# Searching chromium-doped crystals that contain nitrogen for a chosen change in volume per atom

The question was which of 10 chromium-doped crystals that contain nitrogen reaches a change in volume per atom of 1.46 % within 0.09 %, and we answered it by calculating one candidate at a time with PBEsol in VASP. For each candidate the distance to the site's neighbours is already known from earlier calculations:

| candidate | crystal structure | defect | mean distance to neighbours (Å) |
|---|---|---|---|
| VFeN2 | P-4m2 | Cr-doped, cell of 32 atoms | 1.8445 |
| Ge2SiN4 | R3m | Cr-doped, cell of 28 atoms | 1.8584 |
| Si3N4 | P6_3/m | Cr-doped, cell of 28 atoms | 1.8270 |
| ZrHfTiN3 | P3m1 | Cr-doped, cell of 24 atoms | 2.1380 |
| Si2GeN4 | Cc | Cr-doped, cell of 28 atoms | 1.8319 |
| Si3Ge2SnN8 | Pm | Cr-doped, cell of 28 atoms | 1.8352 |
| WMoN2 | Pmm2 | Cr-doped, cell of 32 atoms | 2.1721 |
| Si2SnN4 | Pm | Cr-doped, cell of 28 atoms | 1.8142 |
| MnN2O6 | Pa-3 | Cr-doped, cell of 36 atoms | 1.9731 |
| Ge3Sn3N8 | R-3m | Cr-doped, cell of 28 atoms | 1.8941 |

For chromium-doped crystals that contain nitrogen, earlier results show a smaller change in volume per atom mostly where the distance to the site's neighbours is larger, so this trend guides the search.

For Cr-doped ZrHfTiN3, the first candidate, the change in volume per atom is -0.78 %. Too low, so a smaller distance to the site's neighbours was needed next. Cr-doped Ge3Sn3N8, with a distance to the site's neighbours of 1.8941 Å, yields 0.04 %. The value is below the target, and the next candidate therefore has a smaller distance to the site's neighbours. For Cr-doped Si2SnN4, with 1.8142 Å, the result is 1.45 %. At 1.45 %, Cr-doped Si2SnN4 meets the target, which completes the search.